### Films that contain nitrogen with a given electron affinity

Which of 9 films that contain nitrogen has an electron affinity of 3.941 eV, within 0.070 eV? The electron affinity is calculated for one candidate at a time with revPBE in GPAW 26.7.0. All structures are those obtained by prior relaxation with PBE. From earlier calculations, the candidates have the following band gaps.

\begin{tabular}{lrrr}
\hline
candidate & crystal structure & film & band gap (eV) \\
\hline
GaInAsN(11-20) & P3m1 & 3.7 Å & 1.51 \\
Ga4AsP2N(100) & – & 8 Å, N at the surface & 1.41 \\
Si3N4(0001) & P6\_3/m & 7.3 Å & 1.82 \\
AlGa2P2N(100) & Imm2 & 7.3 Å & 0.53 \\
MgSiN2(100) & Pna2\_1 & 13.3 Å & 2.26 \\
ZnGeN2(100) & Pna2\_1 & 8.3 Å & 1.12 \\
AlGa2N3(010) & Imm2 & 4.8 Å & 1.33 \\
AlGaAsN(11-20) & R3m & 5.3 Å & 0.57 \\
BN(11-20) & wurtzite & 6.4 Å & 3.66 \\
\hline
\end{tabular}

The choice is guided by earlier results for films that contain nitrogen, in which the electron affinity is mostly smaller where the band gap is larger. The first calculation, of GaInAsN(11-20), yields 3.397 eV. Too low, so the search turns to a smaller band gap, choosing AlGaAsN(11-20) (0.57 eV), which gives 4.067 eV. The value is too high. ZnGeN2(100) is calculated next, because its band gap of 1.12 eV is larger. The result is 4.311 eV. Contrary to the rule of thumb, ZnGeN2(100) departs further from the target, showing that band gap does not decide alone. To lower the result, Ga4AsP2N(100), with a larger band gap of 1.41 eV, is calculated next: 3.890 eV. This crystal is therefore the one sought, and the search ends.